The question addressed is at which biaxial strain in its plane the film height of SnSeS (single layer) reaches 3.032 Å, within 0.006 Å. This is answered by PBEsol calculations in VASP 6.6.1. Calculations can be carried out only at the following settings: 0, +1.2, +2.4 and +4.8 %.

A first run was made at 0 %, giving 3.062 Å.

The first run used an extreme setting and gave too high a value. The search can therefore proceed in one direction only, and +1.2 % is selected next. The result is 3.031 Å. This agrees with the target of 3.032 Å within the tolerance. The search is therefore completed, after two runs.